# Search for a target effective electron mass among crystals that contain phosphorus

We looked for an effective electron mass of 0.569 mₑ, within 0.020 mₑ, among 11 crystals that contain phosphorus. One candidate at a time was calculated with r2SCAN in VASP 6.6.1. The following table reports, for each candidate, the minimum direct gap obtained in earlier calculations.

```
candidate   structure  minimum direct gap (eV)
Al4SbAs2P         I-4                    1.453
Ga4InP5            Cm                    1.920
CaMg2PN        P4/mmm                    0.641
InPO4            Pnma                    3.846
Al2In3P5          R3m                    1.696
Al3Ga2P5          R3m                    2.410
YAlP2            P3m1                    1.946
Al2GaSbP2        Imm2                    1.076
BPO4              I-4                    8.467
Al3Ga2Sb4P        R3m                    0.371
AlInSbP         P-4m2                    0.534
```

In earlier results for crystals that contain phosphorus, crystals whose minimum direct gap is larger mostly have a larger effective electron mass. We rely on this trend when selecting candidates.

1. The first candidate was Al2In3P5, with an effective electron mass of 0.376 mₑ.
2. Since the value was below the target, we chose a crystal with a larger minimum direct gap. The choice was InPO4, at 3.846 eV, which gave 0.411 mₑ.
3. The last result fell short of the target. We therefore moved to a larger minimum direct gap and calculated BPO4 (8.467 eV), obtaining 0.556 mₑ.

It is therefore the crystal that was looked for. The search required three runs.